I searched 10 films with (11-20) faces for a surface energy of 0.631 J/m², with a tolerance of 0.100 J/m², calculating one candidate at a time with r2SCAN in the unnamed code.

The table below lists the mean nearest-neighbour distance of every candidate, as known from earlier calculations.

```
candidate,crystal structure,film,mean nearest-neighbour distance (Å)
Ga2BiSb(11-20),R3m,6.7 Å,2.6777
Nb2CN(11-20),R-3m,4.7 Å,2.1406
YScInN3(11-20),P3m1,10.1 Å,2.1763
K4ZnP2(11-20),R-3m,14.2 Å,2.7793
TiW2CN2(11-20),P-6m2,7.2 Å,2.0790
LiNbO2(11-20),P6_3/mmc,7.2 Å,1.9830
Mg2ZnO3(11-20),P-3m1,9.0 Å,2.0271
Si3C(11-20),R3m,10.2 Å,1.9935
MgZn4SeS4(11-20),R3m,7.7 Å,2.3015
TiTaC(11-20),P3m1,6.1 Å,2.0682
```

Earlier results for films with (11-20) faces suggest that the surface energy is mostly lower when the mean nearest-neighbour distance is larger. That guided my choice.

1. The first candidate is Ga2BiSb(11-20), and its surface energy comes out as 0.489 J/m².
2. The value is too low, so MgZn4SeS4(11-20) is tried next for its smaller mean nearest-neighbour distance of 2.3015 Å. It gives 0.514 J/m².
3. That is too low. The next candidate has a smaller mean nearest-neighbour distance. It is YScInN3(11-20), at 2.1763 Å, and it gives 2.149 J/m².

Short answer: I didn't find one. Based on the results so far and the rule behind the search, the crystal should have a mean nearest-neighbour distance between 2.1763 Å and 2.3015 Å, and I have no untried candidate in that range. For reference, the closest was MgZn4SeS4(11-20) with 0.514 J/m².